Calculations with PBEsol in Quantum ESPRESSO are used to find the share of Al replaced by Ti at which AlN (rock salt) has a volume per atom of 8.3 Å³, within 0.1 Å³. Runs are restricted to 0, 25, 50, 75 and 100 %.

A value of 8.7 Å³ results from the initial run at 25 %. The value exceeds the target. Since the direction is not known from a single run, a second run is made at 50 %, giving 8.9 Å³. The direction of the last step was incorrect. A run on the opposite side, at 0 %, gives 8.3 Å³. This is within the tolerance, and the search ends after three runs.

All runs are reported below in the sequence in which they were performed.

```
share replaced (%)	volume per atom (Å³)
25	8.7
50	8.9
0	8.3
```